**The share of Bi replaced by Sb required for a given density of Bi6Te5Se (P3m1)**

Calculations with LDA in CP2K are used to find the share of Bi replaced by Sb at which the density of Bi6Te5Se (P3m1) comes to 6.91 g/cm³, allowing a deviation of 0.09 g/cm³. Calculations can be performed only at the following settings: 0, 16.7, 66.7, 83.3 and 100 %.

The initial run is made at 16.7 %. It gives 8.16 g/cm³. Being too high, this value calls for a second run, since the direction of change cannot be inferred from one result. At 66.7 % the value is 7.26 g/cm³. On a linear estimate from the preceding two runs, the target should be met near 86 %. The next run is at 83.3 %, the nearest setting available, and gives 6.96 g/cm³. It agrees with the target of 6.91 g/cm³ within the tolerance, which concludes the search.